Pressure as a route to a target lattice parameter c in Os (hcp)

Calculations with PBEsol in VASP 6.6.1 are used to find at which pressure the lattice parameter c of Os (hcp) comes to 4.3070 Å, within 0.0009 Å. Runs could be performed at 0, 1.5, 3 and 6 GPa and at no other settings.

Starting at 0 GPa, the value obtained is 4.3110 Å.

Here the value was too high, and pressure usually shortens the lattice parameters. The next setting chosen on that basis was 1.5 GPa, giving 4.3065 Å.

That result is within the tolerance, and no further runs were needed.

Interpolating between the runs places the exact value of 4.3070 Å at about 1.33 GPa.